The aim is to find the strain along [110] under uniaxial stress at which the volume per atom of TaRu3 (Cu3Au type) reaches 14.61 Å³, within 0.01 Å³. This is determined by a series of r2SCAN calculations in GPAW. Calculations are available only at the following settings: 0, +0.5, +1 and +1.5 %.

Starting at 0 %, one obtains 14.58 Å³. The result up to this point is too low. Given that stretching a crystal usually gives it more volume, the setting +0.5 % is examined next. It gives 14.61 Å³. The result lies within the tolerance, so the search is concluded.